At which biaxial strain in the (0001) plane does the volume per atom of CaMg2Sb2 (P-3m1) come to 27.31 Å³, within 0.03 Å³? This is determined by calculations with PBEsol in VASP. The search is confined to -1.5, -1, -0.5 and 0 %, since runs are possible at these settings only.

Starting at 0 %, the result is 27.87 Å³. The result so far is too high, and stretching a crystal usually gives it more volume. On that basis the search continues with -0.5 %, which returns 27.68 Å³. Fitting a straight line to the last two results puts the target near -1.47 %. A run at -1.5 %, the nearest available setting, yields 27.31 Å³. This agrees with the target within tolerance, which ends the search.